On the biaxial strain in the (001) plane required for a specified mean nearest-neighbour distance in SrI2 (fluorite)

For SrI2 (fluorite), the biaxial strain in the (001) plane is to be found at which the mean nearest-neighbour distance equals 3.4489 Å within 0.0060 Å. To this end, a series of calculations is performed in VASP 6.6.1 with PBE+D3(BJ). Runs were possible at -1.5, 0, +1.5 and +3 % only, and the discussion below is confined to these settings.

The first calculation, at 0 %, gives 3.4385 Å.

At +1.5 %, the calculation gives 3.4669 Å. This setting was selected because the preceding value was too low and because stretching a crystal usually moves its atoms apart.

Although the target of 3.4489 Å falls between the results obtained for 0 % and +1.5 %, which are neighbouring settings, neither result lies within the tolerance. Of the two, 0 % comes closest, giving 3.4385 Å. A straight line drawn between the two results would meet the target at roughly +0.5 %.